At what strain along [0001] under uniaxial stress does AlW3C2 (P6_3/mmc) arrive at a mean nearest-neighbour distance of 2.228 Å, give or take 0.001 Å? The search below answers this with PET-OMAD-S calculations in UPET 0.3.1. Runs are available at -2.4, -1.6, -0.8 and 0 % and at no other settings.

The first run, at 0 %, gives 2.234 Å.

It is known that stretching a crystal usually moves its atoms apart. Since the value found so far is too high, the search shifts accordingly to -1.6 %, where the result is 2.228 Å. That is within the tolerance, so the search ends there, after two runs.